Finding a crystal with a set formation energy among crystals of space group Pmn2_1 that contain sulfur

Which of 9 crystals of space group Pmn2_1 that contain sulfur has a formation energy of -0.553 eV/atom, within 0.040 eV/atom? The formation energy is calculated with PBE in Quantum ESPRESSO, one candidate at a time.

Volume per atom for each candidate, from earlier calculations:

| candidate | volume per atom (Å³) |
|---|---|
| Co2W2CS | 11.544 |
| Ca2SeSO6 | 14.637 |
| RuCS | 11.898 |
| Ni2W2CS | 12.116 |
| MnCdS2 | 24.041 |
| Cu2ZnSnS4 | 20.438 |
| Li2ZnSnS4 | 21.876 |
| Al2SeS | 25.505 |
| TaNbS5 | 32.124 |

Past results for crystals of space group Pmn2_1 that contain sulfur: where the volume per atom is larger, the formation energy is mostly lower. Choosing candidates on that basis.

Run 1: RuCS, with a formation energy of 0.319 eV/atom.

Since the last result is too high, tried Li2ZnSnS4 (a larger volume per atom, 21.876 Å³) and got -0.909 eV/atom.

Linear estimate from the last two results: target near a volume per atom of 18.983 Å³. Closest remaining candidate is Cu2ZnSnS4 (20.438 Å³). Result: -0.454 eV/atom.

Nothing found after three runs. The results and the guiding rule place the wanted volume per atom between 20.438 Å³ and 21.876 Å³. No candidate left untried lies there. Nearest was Cu2ZnSnS4, with -0.454 eV/atom.